## A wanted lattice parameter a for MgB2 (P6/mmm) by adjusting the pressure

At which pressure does the lattice parameter a of MgB2 (P6/mmm) reach 3.04 Å, within 0.01 Å? Runs with PBE in CP2K 2026.2 answer this. Only the settings 0, 3, 6 and 9 GPa are available for calculation, and no values in between can be run.

The first run, at 0 GPa, gives 3.09 Å.

It is known that pressure usually shortens the lattice parameters. Because the current value is too high, the next run used 6 GPa and obtained 3.06 Å.

The last two runs, joined by a straight line, point to about 10.0 GPa. At 9 GPa, the nearest available setting, the result is 3.04 Å.

That result is within the tolerance, and the search stops after three runs.